Target for BeTe (zinc blende): volume per atom of 23.136 Å³, tolerance 0.060 Å³. The setting varied is biaxial strain in the (110) plane. Calculations use PBE+D4 in VASP 6.6.1. Only 0, +1.2, +2.4 and +3.6 % are open for calculation.

At 0 % the result is 21.907 Å³.
As stretching a crystal usually gives it more volume, a value that is too low calls for a step toward +1.2 %. That run gives 22.314 Å³.
Drawing a line through the last two results gives about +3.6 %. At +3.6 % the result is 23.173 Å³.
This result is close enough to 23.136 Å³, and the search ends.